Here we look for the share of S replaced by Se at which the maximum zone-centre vibration frequency of LaS (rock salt) equals 260.89 cm⁻¹, within 4.00 cm⁻¹, based on PBEsol calculations in the unnamed code. Runs are available only at the following settings: 0, 25, 50, 75 and 100 %.

The first run, at 50 %, gives 234.28 cm⁻¹.
Since the result lies below the target and one run says nothing about the trend, a second run is made at 100 %. It yields 187.88 cm⁻¹.
The last two runs, joined by a straight line, give an estimate of about 21 %. The next run therefore goes to 25 %, the nearest available setting, giving 250.61 cm⁻¹.
That moved in the right direction, though not far enough. The next run, at 0 %, gives 268.17 cm⁻¹.
The search ends without a match. Settings 0 % and 25 % are neighbours, and the target of 260.89 cm⁻¹ falls between their results, yet both miss the tolerance. The nearer one is 0 %, which gives 268.17 cm⁻¹. Drawing a straight line between the two results puts 260.89 cm⁻¹ at roughly 10 %.